# A wanted elastic constant C11 among crystals with the fluorite structure: work so far

I have 9 crystals with the fluorite structure to choose from, and I want one with an elastic constant C11 of 123 GPa within 20 GPa. I compute the elastic constant C11 for one candidate at a time, with LDA in GPAW.

For each candidate, the mean nearest-neighbour distance from earlier calculations is listed below.

```
candidate  mean nearest-neighbour distance (Å)
CoSi2                                   2.2888
SiGe2                                   2.6326
HfO2                                    2.1633
GeSn2                                   2.9431
VO2                                     2.0151
CeO2                                    2.3233
ZrO2                                    2.1681
NiSi2                                   2.3195
PdGe2                                   2.5686
```

Earlier results for crystals with the fluorite structure show that those with a larger mean nearest-neighbour distance mostly have a lower elastic constant C11, and I used this to guide my choice.

The first calculation, for NiSi2, gives 209 GPa. Above target, so the next candidate is CeO2, with a larger mean nearest-neighbour distance of 2.3233 Å. It gives 375 GPa. The rule of thumb failed for CeO2, whose result moved away from the target. The mean nearest-neighbour distance alone does not settle it, so the search continues. Since the result is too high, I moved to SiGe2, whose mean nearest-neighbour distance is larger at 2.6326 Å. The result is 70 GPa. Drawing a straight line through the two latest results suggests a mean nearest-neighbour distance of roughly 2.5789 Å. The closest remaining crystal is PdGe2, at 2.5686 Å, which yields 135 GPa. This is the crystal I was looking for, so the search ends after four runs.